## Screening crystals of space group P3m1 for a target minimum direct gap

Among 8 crystals of space group P3m1, one with a minimum direct gap of 1.41 eV (tolerance 0.03 eV) is sought. Candidates are calculated one after the other with PBE+D3(BJ) in GPAW. The crystal structures used here had been relaxed beforehand with PBE. The mean atomic mass of each candidate is already known and is listed in the following table.

```
candidate,mean atomic mass (u)
MgZnCdS3,49.71
MgZnCdTe3,97.48
ZnCdSeS,72.21
MgZnCdSe3,73.17
MgZnSe2,61.91
Mg2Cd2TeSe3,79.74
AlB2AsP2,30.91
Al2GaAsP2,43.43
```

The choice of candidates is guided by earlier results for crystals of space group P3m1, in which a higher mean atomic mass mostly came with a smaller minimum direct gap. We start with MgZnCdTe3, which gives 0.98 eV. This is too low, so a crystal with a lower mean atomic mass is next: ZnCdSeS, whose mean atomic mass is 72.21 u. It gives 0.68 eV. The step to ZnCdSeS increased the distance to the target. Clearly the mean atomic mass does not account for everything, so we continue. Since the value is too low, the next candidate is AlB2AsP2, with a lower mean atomic mass of 30.91 u. Its result is 1.40 eV. It matches the target of 1.41 eV within the tolerance, and the search stops after three runs.